Finding the biaxial strain in the (001) plane that gives GaSb (zinc blende) a target mean nearest-neighbour distance

The goal is the biaxial strain in the (001) plane that brings the mean nearest-neighbour distance of GaSb (zinc blende) to 2.6697 Å, within 0.0010 Å. We calculate with RPBE+D3 in VASP 6.6.1. For this question, the data set offers runs at -1, 0, +1 and +2 % and nowhere else.

A first run at 0 % returns 2.6788 Å. The value so far is too high. Since stretching a crystal usually moves its atoms apart, the search moves to -1 %, which gives 2.6692 Å. The target, 2.6697 Å, is reached within the tolerance, and the search stops.